For Ru (hcp), we look for the shear strain between [0001] and [11-20] giving a Fermi velocity of 6.160 ×10⁵ m/s, accepting results within 0.007 ×10⁵ m/s. The calculations use PBE in CP2K. The workflow supports runs at the following settings only: 0, +1.5, +3 and +4.5 %.

The search begins with a run at +1.5 %. The result is 6.284 ×10⁵ m/s. Since the value is too high and one run gives no sense of direction, 0 % is tried next. The result is 6.298 ×10⁵ m/s.

The value has moved further from the target, so the search continues on the other side, at +3 %. The result is 6.240 ×10⁵ m/s. The step was not large enough. Going on to +4.5 % gives 6.160 ×10⁵ m/s. This meets the target of 6.160 ×10⁵ m/s within the tolerance, which concludes the search.